I need the biaxial strain in the (10-10) plane at which NbP (WC type) has a density of 6.547 g/cm³, with a tolerance of 0.010 g/cm³. To find it I ran SCAN calculations in GPAW 26.7.0 at several settings. I can run the calculation at -2.25, -1.5, -0.75 and 0 % and at no other setting.

A first calculation at -1.5 % yields 6.574 g/cm³. Status: the value is too high. From physics, stretching a crystal usually lowers its density. I therefore ran -0.75 % next, which returned 6.526 g/cm³. The search ends without a match. Between the neighbouring settings -1.5 % and -0.75 % the result crosses 6.547 g/cm³, but neither run is within tolerance. I record -0.75 % as the closest, with 6.526 g/cm³, and estimate by straight-line interpolation that 6.547 g/cm³ would be reached at about -1.08 %.